Which strain along [1-100] under uniaxial stress gives WMoSeS3 (P3m1) a uniaxial stress of −4.12 GPa, within 0.60 GPa, is the question here, and calculations with GFN1-xTB in tblite settle it. Runs are available at -3, -1.5, +1.5 and +3 % and at no other settings.

A first run at −1.5 % returns −2.57 GPa. The current result is too high, and more stretching needs more tensile stress. The next run therefore uses −3 % and yields −5.44 GPa. The neighbouring settings −3 % and −1.5 % give results on either side of −4.12 GPa, but neither falls within the tolerance. The closer of the two is −3 %, with −5.44 GPa. A straight line between the two results reaches the target at about −2.3 %.